What strain along [1-100] under uniaxial stress brings the density of Ru (hcp) to 12.72 g/cm³, within 0.01 g/cm³? This was settled by calculations with HISS, using the unnamed code. No runs can be made at settings other than 0, +1.2, +2.4 and +3.6 %.

At 0 %, the first run gave 12.90 g/cm³. The run so far gave a value that is too high, and stretching a crystal usually lowers its density. This points towards +1.2 %, which was run next and gave 12.81 g/cm³.

A straight line through the last two results gives about +2.4 % for the target. The nearest available setting is +2.4 %, which gave 12.72 g/cm³. This agrees with the target of 12.72 g/cm³ within the tolerance. In total, three runs were made.